Which of these 9 crystals of space group R-3m that contain sulfur has a Fermi velocity of 5.95 ×10⁵ m/s, give or take 0.20 ×10⁵ m/s? We go through them one by one, computing the Fermi velocity with PBE in SIESTA. Each candidate's mean nearest-neighbour distance is already known from earlier calculations, and the table below lists them:

| candidate | mean nearest-neighbour distance (Å) |
|---|---|
| HgSbS2 | 2.84 |
| Hg2TeS | 2.85 |
| Co2SO | 2.21 |
| Zn2SeS | 2.62 |
| NaVS2 | 2.57 |
| Cu2SO | 2.24 |
| Cd2TeS | 2.84 |
| AuSbS2 | 2.76 |
| Fe2SO | 2.25 |

For crystals of space group R-3m that contain sulfur, earlier results show that the mean nearest-neighbour distance and the Fermi velocity mostly rise together, with a larger mean nearest-neighbour distance going along with a higher Fermi velocity, and that guides the search.

First up is Fe2SO, which gives 1.41 ×10⁵ m/s. We're below the target, so we pick HgSbS2, whose mean nearest-neighbour distance of 2.84 Å is larger. That gives 6.65 ×10⁵ m/s. Following a straight line through the last two results lands at a mean nearest-neighbour distance near 2.76 Å. AuSbS2, at 2.76 Å, is the nearest remaining match, and it gives 6.06 ×10⁵ m/s. So the search stops here, since this crystal is the one we were after, found after three runs.